### Finding the shear strain between [100] and [001] that sets the mean nearest-neighbour distance of Sn2TeS3 (Ima2)

We wish to know the shear strain between [100] and [001] at which the mean nearest-neighbour distance of Sn2TeS3 (Ima2) comes to 2.6508 Å, give or take 0.0009 Å. Calculations with MACE-MPA-0, carried out in MACE, will settle the question. We are restricted to the settings 0, +1.5, +3 and +4.5 %, since runs are possible at these and at no others.

Starting at 0 %, the result is 2.6623 Å. The opening run, at an extreme setting, gave too high a value. That leaves settings on a single side. Next is +1.5 %, with a result of 2.6579 Å. A straight line through the last two runs reaches the target at about +3.9 %. The nearest available setting is +4.5 %, which gives 2.6444 Å. A linear estimate from the last two runs puts the target at roughly +3.1 %. The nearest setting we can use is +3 %, and there the result is 2.6513 Å. We are within the tolerance, so the search is complete.